### Selecting from crystals that contain silicon by minimum direct gap

The task is to find, among 11 crystals that contain silicon, one whose minimum direct gap is 2.4 eV to within 0.2 eV. Each candidate is calculated in turn with r2SCAN in VASP. Keep in mind that the structures were not relaxed with the same method: the relaxation was done with PBEsol. To guide the search we use the mean atomic mass, already known for each candidate and listed below.

```json
[
  {"candidate": "ZrSi2O6 (C222)", "mean atomic mass (u)": 27.0},
  {"candidate": "Si7Ge (P-43m)", "mean atomic mass (u)": 33.7},
  {"candidate": "Na2SiSnCO7 (P2_1/m)", "mean atomic mass (u)": 26.4},
  {"candidate": "Si4SnC5 (I-4)", "mean atomic mass (u)": 29.1},
  {"candidate": "HfSi2GeO8 (Imm2)", "mean atomic mass (u)": 36.3},
  {"candidate": "SiSnC2 (P6_3mc)", "mean atomic mass (u)": 42.7},
  {"candidate": "Si4Ge (R3m)", "mean atomic mass (u)": 37.0},
  {"candidate": "Si2Ge3 (R3m)", "mean atomic mass (u)": 54.8},
  {"candidate": "SiGe2 (P-3m1)", "mean atomic mass (u)": 57.8},
  {"candidate": "Si3N4 (P31c)", "mean atomic mass (u)": 20.0},
  {"candidate": "Zr3Si3N8 (P-6)", "mean atomic mass (u)": 33.6}
]
```

We can use what is known about crystals that contain silicon. In earlier results, those with a higher mean atomic mass mostly had a smaller minimum direct gap, and we choose the next candidate accordingly. The first candidate is Si4Ge, and its minimum direct gap comes out as 1.6 eV. Too low. We therefore choose Zr3Si3N8, with a lower mean atomic mass of 33.6 u, and obtain 2.5 eV. This crystal meets the target of 2.4 eV within the tolerance, so it is the one we were looking for. The search took two runs.